ZrTiAg (P4/nmm): setting the lattice parameter a through the choice of share of Ag replaced by Cu

Which share of Ag replaced by Cu brings the lattice parameter a of ZrTiAg (P4/nmm) to 3.4845 Å, within 0.0050 Å? Calculations with PET-OMat-S in UPET 0.3.1 can answer this. Please keep in mind that only 0, 25, 50, 75 and 100 % can be computed. Intermediate settings are not accessible.

At 75 %, the calculation gives 3.4317 Å. That is too low, and a single run does not show which way to go, so the next run was at 50 %. It gave 3.4484 Å. Still short of the target, though moving the right way. A run further along, at 25 %, gave 3.4843 Å. That is close enough to the target of 3.4845 Å, and the search concludes after three runs.

For reference, the table below lists all runs described above, in the order in which they were made.

```
share replaced (%)   a (Å)
75                  3.4317
50                  3.4484
25                  3.4843
```